Calculations with PBEsol in VASP are used to find at which biaxial strain in the (0001) plane the in-plane stress of La2ScAlO6 (R-3) comes to −6.1 GPa, within 0.6 GPa. Only the settings -1.6, -0.8, +0.8 and +1.6 % can be used.

The first run, at +1.6 %, gives 5.8 GPa.

So far the value is too high. We know that more stretching needs more tensile stress. The search therefore moves to +0.8 % and obtains 3.0 GPa.

A straight line through the last two runs reaches the target at about −1.80 %. The nearest available setting is −1.6 %. It gives −6.2 GPa.

The result meets the target of −6.1 GPa within the tolerance. The search ends after three runs.

The table below lists all runs in the order they were made.

```
strain (%)  in-plane stress (GPa)
1.6                           5.8
0.8                           3.0
−1.6                         −6.2
```